**Finding the biaxial strain in the (010) plane that gives HfTiSi2Ge2 (F222) the wanted mean nearest-neighbour distance**

For HfTiSi2Ge2 (F222), I'm looking for the biaxial strain in the (010) plane that gives a mean nearest-neighbour distance of 2.6047 Å ± 0.0040 Å, using PBEsol in CP2K 2026.2. The runs are limited to the following settings: -1.6, -0.8, 0, +0.8 and +1.6 %.

The first calculation, at 0 %, gives 2.6415 Å. Stretching a crystal usually moves its atoms apart. Given that the value is too high, -0.8 % is the sensible next setting, and it gives 2.6224 Å. The last two runs, joined by a straight line, hit the target at roughly -1.54 %. -1.6 % is the nearest setting I can use, and it gives 2.6033 Å. Close enough to the target of 2.6047 Å. Done after three runs.

The table below lists every run so far, oldest first.

| strain (%) | mean nearest-neighbour distance (Å) |
|---|---|
| 0 | 2.6415 |
| -0.8 | 2.6224 |
| -1.6 | 2.6033 |